Task: tune the biaxial strain in the (001) plane until CaF2 (fluorite) has a mean nearest-neighbour distance of 2.387 Å, within 0.002 Å. All runs are PET-OMat-S+D3(BJ) in UPET 0.3.1. The available settings are limited to -1, 0, +1 and +2 %, and the answer must be sought among these.

Run 1 at +2 % gives 2.395 Å.

With the value too high and knowing that stretching a crystal usually moves its atoms apart, we step over to 0 %. That run gives 2.371 Å.

From a straight line through the two latest results, the target should be near +1.3 %. At +1 %, the closest option, the result is 2.383 Å.

Neither +1 % nor +2 % gets within the tolerance of the target, although 2.387 Å lies between their results and the two settings are neighbours. The nearer one is +1 %, with 2.383 Å. A straight line through both results crosses 2.387 Å at about +1.3 %.